**Finding the strain along [001] under uniaxial stress that gives TiWSi4 (Amm2) a chosen density**

The question here is at which strain along [001] under uniaxial stress the density of TiWSi4 (Amm2) reaches 7.038 g/cm³, within 0.007 g/cm³. We answer it with PBEsol calculations in VASP. The list of possible settings is short: -3.6, -2.4, -1.2 and 0 %. Nothing outside that list can be run.

At 0 %, our first calculation comes out at 6.908 g/cm³. The value so far is too low. We know that stretching a crystal usually lowers its density, so the next setting should be on the side this points to. That is -2.4 %, and it gives 6.994 g/cm³. A straight line through the last two runs reaches the target at about -3.6 %. The nearest setting we can use is -3.6 %, and it gives 7.039 g/cm³. This is close enough to 7.038 g/cm³, and we can stop after three runs.

The table below lists every run from this section, in the order we ran them.

```
strain (%)  density (g/cm³)
0                     6.908
-2.4                  6.994
-3.6                  7.039
```